## Looking through crystals of two elements for a set value of density

The question is which of 16 crystals of two elements has a density of 7.24 g/cm³, to within 0.20 g/cm³. The density is calculated for one candidate at a time with HSE06+D3 in VASP 6.6.1.

For guidance, the known mean atomic mass of each candidate:

| candidate | structure | mean atomic mass (u) |
|---|---|---|
| InTe | R3m | 121.2 |
| InS | P6_3/mmc | 73.4 |
| WS2 | R3m | 82.7 |
| RuO4 | C2/c | 33.0 |
| AlSe | P6_3/mmc | 53.0 |
| Al2Se5 | C2/m | 64.1 |
| HfSe3 | P2_1/m | 103.9 |
| WS2 | P6_3/mmc | 82.7 |
| MoSe2 | P6_3/mmc | 84.6 |
| CO | Pnma | 14.0 |
| SN | P2_1/c | 23.0 |
| SnI3 | R-3 | 124.9 |
| Sb2Te3 | P-3m1 | 125.3 |
| GeBr3 | R-3 | 78.1 |
| PtS2 | CdI2 type | 86.4 |
| GeCl3 | R-3 | 44.7 |

Previous results suggest that, for crystals of two elements, the density is mostly higher where the mean atomic mass is higher. Candidates are picked with this in mind.

1. We begin with Al2Se5. Its density is calculated as 4.15 g/cm³.
2. The value falls short, so we pick HfSe3, with a higher mean atomic mass of 103.9 u. Result: 7.27 g/cm³.

This crystal meets the target of 7.24 g/cm³, so no further candidates need checking.